# Thickness of a hydrogen-capped film with (110) faces and the electron affinity of SiGe (zinc blende)

This section determines the thickness of a hydrogen-capped film with (110) faces at which SiGe (zinc blende) has an electron affinity of 3.789 eV, within 0.020 eV, using LDA in VASP 6.6.1. All calculations use structures relaxed beforehand with PBEsol. Runs are restricted to 5.9, 9.8, 13.7 and 17.6 Å, and no intermediate settings can be computed.

The search begins at 5.9 Å, which gives 3.379 eV.

Because the opening run already used the outermost setting and came out too low, the search could move in one direction only. The next run used 13.7 Å, with the result 3.732 eV.

Still short of the target after a step in the right direction, the search moves on to 17.6 Å, which gives 3.788 eV.

With this, the search is complete after three runs.